Picking a crystal with a given lattice parameter a from crystals of space group R32

Which of these 12 crystals of space group R32 reaches a lattice parameter a of 4.9113 Å (within 0.0500 Å)? We check one candidate after another with r2SCAN+rVV10 calculations in VASP 6.6.1. Here are the candidates with their known mean atomic mass:

```
candidate  mean atomic mass (u)
B3PN2                     15.24
Sc2PbB2O7                 35.89
Ni3Se2                    66.80
B3SbN2                    30.37
Ga6AsN5                   46.94
Ni3S2                     48.04
BaSc2B2O7                 30.07
BaAl2B2O7                 27.08
Al2PbB2O7                 32.90
SrSc2B2O7                 25.93
SrAl2B2O7                 22.93
B3AsN2                    22.56
```

The choice is guided by a trend seen in earlier results for crystals of space group R32: the ones with a higher mean atomic mass mostly have a larger lattice parameter a.

The first candidate, Ga6AsN5, gives 5.7823 Å. Too high, so the next candidate should have a lower mean atomic mass. We take SrAl2B2O7 (22.93 u) and get 4.9007 Å. This is close enough to the target of 4.9113 Å, so the search ends with this crystal after two runs.